Which of 8 crystals of space group P-4m2 has a longitudinal speed of sound of 7.75 km/s, within 0.20 km/s? Candidates are calculated one after another with optB88-vdW, run in CP2K. For guidance, the already known mean atomic mass of every candidate is tabulated below.

```
candidate  mean atomic mass (u)
YGaN2                        47
LiInSe2                      70
GaAlP2                       40
SiSnC2                       43
GaAlSb2                      85
GaBP2                        36
Pt2NCl                      110
GaAlAs2                      62
```

Previous results for crystals of space group P-4m2 indicate that a higher mean atomic mass mostly comes with a lower longitudinal speed of sound. Candidates were chosen with this in mind.

The search starts with LiInSe2, for which a longitudinal speed of sound of 3.54 km/s is obtained. To bring the result up, GaBP2 is calculated next, with a lower mean atomic mass of 36 u. It gives 7.70 km/s. The crystal sought has been found.